For 10 crystals that contain germanium, the aim is to find one with an effective hole mass of 1.6 mₑ (tolerance 0.1 mₑ). The effective hole mass was obtained one candidate at a time, using vdW-DF-cx in SIESTA 5.4.2. Geometries were taken from a previous relaxation with PBEsol. Earlier calculations provide band gap for all candidates, as summarised below.

| candidate | structure | band gap (eV) |
|---|---|---|
| Al4GeO8 | C2/m | 3.75 |
| ZrGeO4 | Cmmm | 1.25 |
| TiGe2SnO6 | P4/mmm | 1.50 |
| Si2GeSnO8 | Pm | 2.11 |
| HfSi2Ge2Sn3O16 | Pmm2 | 1.55 |
| Y2SiGeO7 | Cm | 4.54 |
| Hf3Si2Ge2SnO16 | Pmm2 | 1.64 |
| MgGeN2 | Pna2_1 | 2.86 |
| GeO2 | P4_12_12 | 3.35 |
| Cs2GePbI6 | Fm-3m | 0.72 |

Previous results on crystals that contain germanium were used as a guide. For these, a larger band gap has mostly been accompanied by a larger effective hole mass.

The search begins with HfSi2Ge2Sn3O16. Its effective hole mass comes out as 1.4 mₑ. As the result is below the target, Hf3Si2Ge2SnO16 was chosen next for its larger band gap (1.64 eV). This gives 1.6 mₑ. With the target of 1.6 mₑ matched within tolerance, the search ends at this crystal after two runs.